Here's the question. At what pressure does the density of Nb (bcc) reach 9.2 g/cm³, within 0.1 g/cm³? We answer it with PBE calculations in ABINIT. The choices are 0, 4, 8 and 16 GPa. Those are the only settings we can run.

The first run is at 0 GPa, and it gives 8.5 g/cm³. The last value was too low. We know pressure raises the density. That tells us the side to search. 8 GPa is next, and it gives 8.9 g/cm³. Draw a straight line through the last two runs. It hits the target at about 14.0 GPa. The nearest setting we can use is 16 GPa. There we get 9.2 g/cm³. That is within the tolerance. We stop here.